Finding a target minimum direct gap within crystals of space group P6_3/mmc

Among 12 crystals of space group P6_3/mmc, I search for a minimum direct gap of 1.015 eV within 0.070 eV, using LDA in SIESTA for one candidate after another.

I list below the mean nearest-neighbour distance of each candidate, as known from earlier calculations.

```
candidate	mean nearest-neighbour distance (Å)
GeO2	1.72
AlAgO2	1.95
NaBiO2	2.18
YAuO2	2.07
NaYO2	2.14
SnO2	1.92
NaLiS2	2.46
ScN	2.12
NaTaO2	2.16
CO2	1.36
MoSe2	2.53
PbTe	3.12
```

For crystals of space group P6_3/mmc, a larger mean nearest-neighbour distance has mostly gone with a smaller minimum direct gap in earlier results, and this guided my choice.

NaTaO2 comes first, and its minimum direct gap is 1.530 eV.

That is too high, so I take a crystal with a larger mean nearest-neighbour distance next: NaLiS2, with 2.46 Å. It gives 1.258 eV.

A linear estimate gives a mean nearest-neighbour distance of about 2.73 Å. The nearest remaining candidate is MoSe2 with 2.53 Å, and its result is 1.484 eV.

Contrary to the rule of thumb, MoSe2 took the value further from the target. The mean nearest-neighbour distance clearly does not decide everything, and I go on. To bring the value down, I pick PbTe, with a larger mean nearest-neighbour distance (3.12 Å), and get 0.983 eV.

It matches the target of 1.015 eV, so the search ends with this crystal.